The question here is which of 10 single layers has an ionisation energy of 8.79 eV, within 0.06 eV, where the ionisation energy is calculated with HSE06@PBE in GPAW 26.7.0 one candidate at a time. The geometries were taken from an earlier relaxation with PBE.

We start from the band gap of each candidate, which earlier calculations provide, as shown in the following table.

| candidate | band gap (eV) |
|---|---|
| BiSbSeS2 | 1.118 |
| PtSe2 | 1.849 |
| GeAsSe | 2.551 |
| HfSe2 | 1.450 |
| Bi2Se2O | 1.501 |
| GaSb3Te4Se2 | 0.912 |
| Hg2WO4 | 4.014 |
| ZnGeCl6 | 3.889 |
| SiGeSn2Se2S6 | 1.196 |
| PbPS3 | 2.800 |

Earlier results for single layers show that those with a larger band gap mostly have a higher ionisation energy, and this guides which candidate to try next. Starting with SiGeSn2Se2S6, the ionisation energy is 6.74 eV. Below target. A candidate with a larger band gap is taken: ZnGeCl6, band gap = 3.889 eV, giving 8.80 eV. With this result the search is complete, as this crystal is the one we set out to find.